The aim is a mean nearest-neighbour distance of 2.2743 Å (tolerance 0.0030 Å) for CoSi (P2_13), to be reached by varying the biaxial strain in the (001) plane. Calculations use PET-OMat-S+D3(BJ) in UPET. No setting other than -4.5, -3, -1.5 and 0 % can be sampled.

We start at −3 % and obtain 2.2481 Å. 0 % is chosen next because the value is too low and stretching a crystal usually moves its atoms apart. This run gives 2.2866 Å. A straight line through the last two runs reaches the target at about −1.0 %. The nearest available setting, −1.5 %, gives 2.2744 Å. This value falls inside the tolerance, which concludes the search.

All runs described above are listed below in the order performed.

| strain (%) | mean nearest-neighbour distance (Å) |
|---|---|
| −3 | 2.2481 |
| 0 | 2.2866 |
| −1.5 | 2.2744 |